C-axis lattice thermal conductivity at 300 K of B (R-3m) as a function of pressure

The question considered here is at which pressure the c-axis lattice thermal conductivity at 300 K of B (R-3m) reaches 120.5 W/(m K), to within 0.9 W/(m K). It is answered by calculations with PET-MAD-S 1.6 in UPET. It should be understood that results can be obtained solely at 0, 2.5, 5, 7.5 and 10 GPa.

A first calculation at 0 GPa yields 112.0 W/(m K).

The first run used a setting at one end of the available range, and its result was too low. Only settings on one side therefore remain, and the next run uses 5 GPa, which gives 120.6 W/(m K). This result agrees with the target of 120.5 W/(m K) within the tolerance, and the search ends after two runs.